At which pressure does ZnTe (P6_3mc) reach a volume per atom of 26.9 Å³, within 0.1 Å³? I worked this out with PBEsol calculations in the unnamed code. Runs are possible at 0, 1, 2 and 4 GPa and at no setting in between.

The first run, at 0 GPa, gave 27.9 Å³. With the current value too high, and given that pressure lowers the volume per atom, the sensible next step was 2 GPa. It produced 26.9 Å³. That was close enough, so the search ended after two runs.